Using PBE in Quantum ESPRESSO 7.5, we look for the biaxial strain in the (001) plane that gives Fe3RhN (Pm-3m) a density of 8.249 g/cm³, within 0.010 g/cm³. We are restricted to the settings -1, -0.5, 0, +0.5 and +1 %, since these are the only ones for which calculations can be run.

Starting at 0 %, we find 8.293 g/cm³. It helps here to recall that stretching a crystal usually lowers its density. The value obtained so far is too high, so the next run uses +0.5 %, on the side this indicates, and yields 8.244 g/cm³. The result meets the target of 8.249 g/cm³ within the tolerance, which ends the search after two runs.